The question here is which of 11 crystals that contain magnesium has a transverse speed of sound of 4.36 km/s, to within 0.10 km/s. We calculate the transverse speed of sound for one candidate at a time with PET-OMat-S in UPET. The following table lists the candidates together with their mean atomic mass, known beforehand.

| candidate | structure | mean atomic mass (u) |
|---|---|---|
| Mg3Ag2S4 | P-43m | 46.3 |
| MgS | rock salt | 28.2 |
| Ca3LiMgB3N6 | R-3m | 19.1 |
| Mg2VO3 | Immm | 24.6 |
| Mg3Cd3SeS5 | P3m1 | 54.1 |
| Mg3ZnC4N8 | C2 | 18.6 |
| MgCdWGeO6 | R3 | 48.9 |
| LuYMgAl | F-43m | 78.8 |
| MgZnCd2Se4 | Imm2 | 78.8 |
| Li2MgBi | P4/mmm | 61.8 |
| Mg2AsI | R3m | 62.6 |

Earlier results for crystals that contain magnesium show that those with a higher mean atomic mass mostly have a lower transverse speed of sound, which guides the choice.

The first candidate is MgZnCd2Se4, and its transverse speed of sound comes out as 1.95 km/s. Since the value is too low, a crystal with a lower mean atomic mass comes next. That is MgS, at 28.2 u, and it yields 4.42 km/s. That makes this the crystal we were after, and the search is complete.